Among 15 crystals of four elements, the question is which has a minimum direct gap of 1.3 eV, within 0.1 eV. To answer it, candidates are calculated in turn with TASK in GPAW 26.7.0. The crystal structures were relaxed beforehand with PBE, a different method from the one used for the values here. The mean atomic mass of each candidate is already known and is listed in the table below.

```
candidate   structure  mean atomic mass (u)
SrMg2FeH8       P-3m1                 16.68
Zr2SiGeO8        Cmm2                 34.26
Ba2SrTi3O9      P-3m1                 43.32
GeSn2Te2Se       P3m1                107.37
Sr2HfTiO6       Fm-3m                 49.76
Zn2CdSeS2        P3m1                 64.38
Al4Te2SeS          Pm                 59.27
Zr2TiSiO8        Cmm2                 32.20
CaMgAsI          Pmm2                 66.55
GaInAsP         P-4m2                 72.61
Cd4TeSe2S          Pm                 95.91
SrCaMg2H8       P-3m1                 15.36
Al2Ga2AsP3         Cm                 45.16
ZnHgTeSe          R3m                118.14
SrCaSn2O6      P4/mmm                 46.11
```

To choose among the candidates, we use what earlier results for crystals of four elements show: a higher mean atomic mass mostly comes with a smaller minimum direct gap.

For Zr2TiSiO8, the first candidate, the calculated minimum direct gap is 3.0 eV.

Since the result lies above the target, we turn to a crystal with a higher mean atomic mass. This is GaInAsP, at 72.61 u, and it gives 1.3 eV.

The result for GaInAsP, 1.3 eV, meets the target. In total the search needed two runs.